**Finding a crystal with the wanted ionisation energy among films with (11-20) faces**

We search 10 films with (11-20) faces for one with an ionisation energy of 5.232 eV, within 0.060 eV, and calculate each candidate in turn with PBE0@PBE in GPAW 26.7.0. All structures come from a prior relaxation with PBEsol. For each candidate, we already know the band gap from previous calculations. The table collects these values.

| candidate | crystal structure | film | band gap (eV) |
|---|---|---|---|
| MgGeSe3(11-20) | R3c | 9.9 Å | 2.22 |
| GeTe(11-20) | R3m | 10.4 Å | 1.36 |
| Ga2AsP(11-20) | P3m1 | 5.9 Å | 2.22 |
| GaAl3N4(11-20) | P3m1 | 6.3 Å | 4.49 |
| Zn2PI(11-20) | P3m1 | 8.1 Å | 3.55 |
| CdSe(11-20) | wurtzite | 8.6 Å | 3.06 |
| Si3Ge(11-20) | R3m | 7.8 Å, H-capped | 2.47 |
| InBSbP(11-20) | P3m1 | 3.9 Å | 2.12 |
| Al2GaAs2P(11-20) | P3m1 | 7.9 Å | 2.44 |
| AlGaSbP(11-20) | R3m | 4.1 Å | 3.01 |

For films with (11-20) faces, earlier results link a larger band gap to a higher ionisation energy in most cases, and we pick candidates accordingly.

First comes Al2GaAs2P(11-20), with a result of 6.113 eV.

We need a lower result, so we take GeTe(11-20), with a smaller band gap of 1.36 eV. The calculation gives 5.207 eV.

This crystal meets the target of 5.232 eV, so the search ends after two runs.